We look for a crystal with a refractive index at 589 nm of 3.88, give or take 0.10, among 10 crystals of space group I4/mmm. The refractive index at 589 nm is computed for one candidate after another, with r2SCAN in VASP. Earlier calculations give the minimum direct gap of each candidate, listed below.

```
candidate   minimum direct gap (eV)
MgGe2SeS2                     0.684
Ti3Bi4O12                     2.773
Ba3In2O6                      1.929
MgSn2SeS2                     0.961
Ba2SnO4                       3.761
Ta2PbBi2O9                    3.181
Ca2GeO4                       4.438
MgPb2SeS2                     1.581
BaTa2Bi2O9                    2.929
Ba3PdO4                       2.499
```

For crystals of space group I4/mmm, earlier calculations suggest that the minimum direct gap and the refractive index at 589 nm tend to move in opposite directions: a larger minimum direct gap mostly means a lower refractive index at 589 nm. That guides which candidate to try.

1. We start with Ca2GeO4, which gives a refractive index at 589 nm of 1.94.
2. That is too low, so a crystal with a smaller minimum direct gap is next: Ba3In2O6, whose minimum direct gap is 1.929 eV. It gives 2.38.
3. Too low a value calls for a smaller minimum direct gap. The candidate MgGe2SeS2, with 0.684 eV, is calculated next and gives 4.62.
4. Following a straight line through the two latest results, we aim for a minimum direct gap of about 1.095 eV. That points to MgSn2SeS2 (0.961 eV), which gives 4.52.
5. The result is too high, so the next minimum direct gap should be larger. MgPb2SeS2 has 1.581 eV. It gives 3.87.

That matches the target of 3.88, and the search ends after five runs.